### Finding a target formation energy among crystals of space group I4_1md

In this part I wanted to find out which of 9 crystals of space group I4_1md has a formation energy of -2.057 eV/atom, within 0.070 eV/atom. I calculated the formation energy for one candidate at a time with PBEsol in VASP 6.6.1.

For every candidate the mean atomic mass was known beforehand, as shown in the table.

| candidate | mean atomic mass (u) |
|---|---|
| ZrMoC | 66 |
| CaCuAs | 60 |
| NbN | 53 |
| BaInSb | 125 |
| MoAs | 85 |
| PdF4 | 36 |
| TiRuO4 | 35 |
| TaNbO4 | 56 |
| SnSiO4 | 35 |

Since earlier results for crystals of space group I4_1md show that a higher mean atomic mass mostly means a higher formation energy, I used the mean atomic mass to decide where to look next.

My first calculation was for NbN, with a result of -1.349 eV/atom.

Since the result was above the target, I moved to a lower mean atomic mass and tried TiRuO4 (35 u), which gave -2.099 eV/atom.

I took this crystal as the answer, having made two runs.